At which share of Zn replaced by Cu does the bulk modulus of ZnO (rock salt) come to 201.7 GPa, within 1.0 GPa? This is answered with calculations using PBEsol in VASP 6.6.1. The choice is limited to 0, 25, 50, 75 and 100 %, because runs were possible only at these settings.

A first run at 100 % results in 206.5 GPa.

With the first run at the limit of the range and its value too high, only the settings on the far side were left to try. 50 % came next and gave 195.8 GPa.

A linear estimate from the last two runs puts the target at about 78 %, so the next run is at 75 %, the nearest setting available. It gives 201.1 GPa.

This meets the target within the tolerance, which ended the search.